Setting pressure for a target volume per atom in HfTi2TaSi4 (Pmmm)

This entry seeks the pressure at which HfTi2TaSi4 (Pmmm) has a volume per atom of 14.918 Å³. A deviation of 0.050 Å³ is accepted. The runs use PBEsol in VASP. Runs are available only at the following settings: 0, 3, 6 and 12 GPa.

At 0 GPa the result is 15.206 Å³. The result up to now is too high. The relevant fact is that pressure lowers the volume per atom. This points toward 3 GPa. At 3 GPa the value is 14.902 Å³. This lies within the tolerance, and the search ends.